## Selecting one of the crystals of space group I-42m by its mean nearest-neighbour distance

We want a crystal among 12 crystals of space group I-42m whose mean nearest-neighbour distance is 2.0553 Å to within 0.0300 Å. Each candidate is calculated separately with r2SCAN in VASP 6.6.1. The mean atomic mass of each candidate is known in advance and given below.

| candidate | mean atomic mass (u) |
|---|---|
| In2CdGeSb4 | 112.7 |
| NbCu3S4 | 51.5 |
| RbScRu2O6 | 42.9 |
| NaLaPb2O6 | 67.2 |
| Al4AsPN2 | 30.2 |
| ZnCu2GeS4 | 49.2 |
| CaAg2SiO4 | 43.5 |
| NbCu3Te4 | 99.2 |
| ZnGa2S4 | 47.6 |
| LaSn2O6 | 52.5 |
| Mg4Te3Se | 69.9 |
| VAg3O4 | 54.8 |

Earlier calculations on crystals of space group I-42m show mean atomic masses and mean nearest-neighbour distances rising mostly together: a higher mean atomic mass tends to come with a larger mean nearest-neighbour distance. The search relies on this.

The first candidate is ZnCu2GeS4, with a mean nearest-neighbour distance of 2.2733 Å. Since the value exceeds the target, we pick RbScRu2O6, with a lower mean atomic mass of 42.9 u. Its result is 2.0547 Å. This crystal is the match, and the search concludes.